We looked for the shear strain between [010] and [001] that brings the mean nearest-neighbour distance of Si3SnO8 (Cmmm) to 1.808 Å, with a tolerance of 0.001 Å, using r2SCAN in GPAW 26.7.0. The runs were limited to 0, +1.12, +2.25 and +3.38 %, so no other settings were available to us.

At +2.25 %, the result is 1.802 Å.

The value is below the target, but from a single run we do not know in which direction to move. A second run at 0 % gives 1.808 Å. That lies within the tolerance of the target, so no more runs are needed.